The question was at which biaxial strain in the (001) plane the in-plane stress of Si2Ge3Sn (Imm2) comes to −1.0 GPa, within 0.2 GPa. We answered it with SevenNet-0 calculations in SevenNet. The accessible settings are restricted to -2.4, -1.2, +1.2 and +2.4 %.

The starting point was +1.2 %, which gave 0.8 GPa. So far the result is too high. It is known that more stretching needs more tensile stress. The search therefore moves to −1.2 %. There the value is −0.9 GPa. This meets the tolerance. In total, the search required two runs.